### A wanted band gap sought among crystals of space group P-4m2

To identify which of 11 crystals of space group P-4m2 reaches a band gap of 0.8 eV, within 0.1 eV, the candidates are calculated in turn with TPSS in VASP. The table below lists the formation energy of the candidates as known from earlier calculations.

| candidate | formation energy (eV/atom) |
|---|---|
| HfMoN2F2 | −1.53 |
| Al2SbAs | −0.28 |
| ZrHfO4 | −3.53 |
| HfSnN2F2 | −1.63 |
| AlPN2 | −0.04 |
| HfTiN2F2 | −2.10 |
| Si3Sn | 0.14 |
| KYMgN2 | −0.69 |
| SiSn2Pb | 0.26 |
| ZrGeO4 | −2.35 |
| ZrHfN2F2 | −2.36 |

For crystals of space group P-4m2, a higher formation energy has mostly been found together with a smaller band gap. The next candidate is chosen on this basis.

The first candidate is ZrGeO4, for which a band gap of 1.0 eV is obtained. Since the target has been exceeded, HfTiN2F2 is chosen for its higher formation energy of −2.10 eV/atom, and it gives 2.3 eV. Contrary to the rule of thumb, HfTiN2F2 gives a value further from the target, which shows that the formation energy is not the only factor. The search goes on. As the value is too high, Al2SbAs is calculated next, its formation energy being higher at −0.28 eV/atom. The result is 0.8 eV. This crystal is therefore the one sought, and the search is ended.